The question is at which strain along [100] under uniaxial stress the minimum direct gap of NaMgF3 (Pnma) reaches 8.781 eV, within 0.009 eV. Calculations with HSE03 in VASP answer it. Before these calculations, the structures were relaxed with another method. That method was PBEsol. Runs can be carried out at 0, +1.5, +3 and +4.5 % and at no other settings.

The search starts at 0 %. The result is 8.966 eV.

With the starting setting at the edge of what is available and its result above the target, the search can only proceed in one direction. It moves to +3 %, where the calculation returns 8.854 eV.

Drawing a straight line through the last two results gives about +5.0 % for the target. The nearest setting available is +4.5 %. It yields 8.780 eV.

This is within the tolerance of the target. The search stops here.

The following table collects every run described so far. The rows follow the order of the calculations.

<table>
<tr><th>strain (%)</th><th>minimum direct gap (eV)</th></tr>
<tr><td>0</td><td>8.966</td></tr>
<tr><td>3</td><td>8.854</td></tr>
<tr><td>4.5</td><td>8.780</td></tr>
</table>